### Searching crystals that contain titanium for a given shear modulus

The shear modulus is to be 62.98 GPa, within 6.00 GPa, for one of 9 crystals that contain titanium. Candidates are calculated singly with PET-OMAD-S, using UPET.

The following table lists the mean nearest-neighbour distance for each candidate, taken from earlier calculations.

| candidate | structure | mean nearest-neighbour distance (Å) |
|---|---|---|
| Ti2NbW3N6 | P3m1 | 2.1541 |
| Ti3WSi4 | Pm | 2.4640 |
| Ti2AlGa | Pmmm | 2.7633 |
| CdTiO3 | R-3 | 1.9446 |
| Ti2WMoSi4 | Pmm2 | 2.5954 |
| ZrTi2B6 | R-3m | 1.9799 |
| Ti2CdPb | Imma | 2.9123 |
| TiTa2WSi4 | Pmm2 | 2.6123 |
| TiAl2Ag | P4/mmm | 2.7900 |

Among crystals that contain titanium, a larger mean nearest-neighbour distance has mostly gone with a lower shear modulus in earlier results, and we use this to choose.

First, Ti2NbW3N6: 196.37 GPa. The value is too high. Moving to a larger mean nearest-neighbour distance, Ti2CdPb (2.9123 Å) gives 38.19 GPa. The linear estimate for the mean nearest-neighbour distance is about 2.7935 Å. The nearest candidate left is TiAl2Ag (2.7900 Å), giving 52.04 GPa. A linear estimate from the last two results gives a mean nearest-neighbour distance of roughly 2.6934 Å. The closest remaining candidate is Ti2AlGa, at 2.7633 Å, which gives 61.51 GPa. This is the crystal we were looking for, so the search ends here.